## Finding the thickness of a film with (110) faces at which GaAs (zinc blende) reaches a target band gap

Finding the thickness of a film with (110) faces at which the band gap of GaAs (zinc blende) is 1.35 eV, within 0.06 eV, took several GLLB-SC calculations in GPAW 26.7.0, which I describe below. The crystal structures themselves had been relaxed beforehand with PBE. The settings open to us are 4.1, 8.2, 12.2 and 16.3 Å, and no other values can be run.

I started at 8.2 Å and got 1.97 eV.

Since the result was too high and one point alone gives no direction, I added a run at 4.1 Å, which came out at 2.46 eV.

That step went the wrong way, so I tried 12.2 Å, on the other side, which gave 1.56 eV.

The change was in the right direction, only too small, so I moved further to 16.3 Å. That gave 1.34 eV.

Since this lies within the tolerance, the search was complete after four runs.

For reference, the table below lists every run from above in the order it was done.

\begin{tabular}{lr}
\hline
thickness (Å) & band gap (eV) \\
\hline
8.2 & 1.97 \\
4.1 & 2.46 \\
12.2 & 1.56 \\
16.3 & 1.34 \\
\hline
\end{tabular}